I am searching 10 crystals of space group Pm for a formation energy of -0.30 eV/atom, within 0.03 eV/atom, calculating one candidate at a time with r2SCAN in VASP.

I collected the mean nearest-neighbour distance of the candidates from earlier calculations:

| candidate | mean nearest-neighbour distance (Å) |
|---|---|
| Ti4Ni3IrSi4 | 2.406 |
| Hg2Pb6Se5S3 | 2.737 |
| Zr4GeBi7 | 3.025 |
| In4SbAsP2 | 2.605 |
| La3YO6 | 2.346 |
| In4SbAs2P | 2.628 |
| Mg3Zn3TeSe3S2 | 2.444 |
| Pd2PtIrSi4 | 2.408 |
| Al3InPN3 | 1.968 |
| Pt4Si3Ge | 2.427 |

Previous results for crystals of space group Pm link a larger mean nearest-neighbour distance with a higher formation energy in most cases, and I choose the next candidate with that in mind.

1. First run: Mg3Zn3TeSe3S2, with a formation energy of -1.11 eV/atom.
2. That falls short, so I went to a larger mean nearest-neighbour distance with In4SbAs2P (2.628 Å): -0.31 eV/atom.

That matches -0.30 eV/atom within tolerance, so I have my crystal.